Question: which of 8 crystals of space group C2/m has a maximum zone-centre phonon frequency without LO shift of 518 cm⁻¹, within 20 cm⁻¹? The maximum zone-centre phonon frequency without LO shift is calculated with WC in SIESTA 5.4.2, one candidate at a time.

Earlier calculations give the volume per atom of each candidate:

| candidate | volume per atom (Å³) |
|---|---|
| Mg3HgF8 | 12.4 |
| CdCuS2 | 18.4 |
| In3Sn | 26.4 |
| Al3Sn | 19.6 |
| SnPb3 | 29.6 |
| Ba2YTaO6 | 14.9 |
| CoNiAu2Sn4 | 19.4 |
| MgCuS2 | 17.0 |

The choice uses a trend from earlier results for crystals of space group C2/m: where the volume per atom is larger, the maximum zone-centre phonon frequency without LO shift is mostly lower. MgCuS2 is calculated first and gives 323 cm⁻¹. Since the value is too low, the next candidate has a smaller volume per atom: Mg3HgF8, with 12.4 Å³. Result: 509 cm⁻¹. This matches the target of 518 cm⁻¹, so this crystal is the one sought. The search ends after two runs.